AlP (wurtzite): strain along [1-100] under uniaxial stress required for a target minimum direct gap

Calculations with PBE in the unnamed code determine at which strain along [1-100] under uniaxial stress the minimum direct gap of AlP (wurtzite) reaches 2.36 eV within 0.02 eV. Computations were restricted to 0, +1, +2 and +3 %.

The calculation at +3 % comes first and gives 2.02 eV. With the first run at an end of the range and its value too low, the remaining candidates all lie on one side. +1 % comes next and yields 2.25 eV. A linear estimate from the last two runs puts the target at about 0.0 %. The nearest setting available is 0 %, which gives 2.35 eV. This meets the target within tolerance, which ends the search.